Ga3InSb4 (Amm2): lattice parameter a against pressure

We search for the pressure that brings the lattice parameter a of Ga3InSb4 (Amm2) to 4.353 Å. The tolerance is 0.006 Å. All runs use PBE in the unnamed plane-wave code. Calculations can be done for 0, 1, 2 and 4 GPa and for no other setting.

A run at 0 GPa comes first. It gives 4.470 Å. The current value is too high. The next setting follows from physics, because pressure usually shortens the lattice parameters. We choose 2 GPa. It yields 4.405 Å.

By a linear estimate, the target lies at about 3.6 GPa. The next run is at 4 GPa, the nearest available setting. It yields 4.351 Å. This is close enough to the target of 4.353 Å. The search is complete.